To find the biaxial strain in the (001) plane for which the mean nearest-neighbour distance of TaGa3 (I4/mmm) is 2.697 Å (within 0.004 Å), I ran a series of PBEsol calculations in VASP. Only -1, 0, +1 and +2 % can be used as settings.

At -1 %, the first calculation yields 2.644 Å. The value so far is too low. Since stretching a crystal usually moves its atoms apart, I moved to 0 %, which gave 2.671 Å.

Drawing a straight line through the two most recent results puts the target at roughly +1.0 %. The nearest setting I can use is +1 %. It gives 2.697 Å. This falls within the tolerance, which ends the search after three runs.